### Adjusting biaxial strain in the (0001) plane to reach a target minimum direct gap in Si4SnC5 (R3m)

Goal: find the biaxial strain in the (0001) plane at which the minimum direct gap of Si4SnC5 (R3m) equals 2.626 eV to within 0.007 eV. Method: GFN1-xTB calculations in tblite. The available settings are -1, -0.5, 0, +0.5 and +1 %. Values between them cannot be run.

Run 1 is at −1 % and gives 2.516 eV. The result of the first run, made at the edge of the range of settings, was below the target. This leaves settings on one side only. Of these, −0.5 % is run next, with the result 2.555 eV.

The linear estimate from the last two runs is about +0.41 %. At +0.5 %, the nearest available setting, the result is 2.623 eV. The result meets the target of 2.626 eV within the tolerance. The search stops here.

The runs described in this section appear in the table below, in the order in which they were carried out.

```
strain (%),minimum direct gap (eV)
-1,2.516
-0.5,2.555
0.5,2.623
```